# Finding the pressure that gives ZnCdW2O8 (P2) a chosen mean nearest-neighbour distance

At which pressure does the mean nearest-neighbour distance of ZnCdW2O8 (P2) reach 1.8715 Å, within 0.0030 Å? We answer this with calculations using PBEsol in VASP 6.6.1. The runs are limited to 0, 5, 10 and 20 GPa.

We begin with 0 GPa. This gives 1.8952 Å. The result so far is too high. We know that pressure usually brings the atoms closer together. So the next run uses 5 GPa. It gives 1.8860 Å. A linear estimate from the last two runs points to about 12.9 GPa. We take the nearest setting, 10 GPa. The result is 1.8775 Å. We moved toward the target but did not reach it. We continue to 20 GPa. This gives 1.8623 Å. The target, 1.8715 Å, falls between the results for 10 GPa and 20 GPa. No setting lies between these two. Neither result is close enough. The best available is 10 GPa, which gives 1.8775 Å. Linear interpolation puts the target at about 13.9 GPa.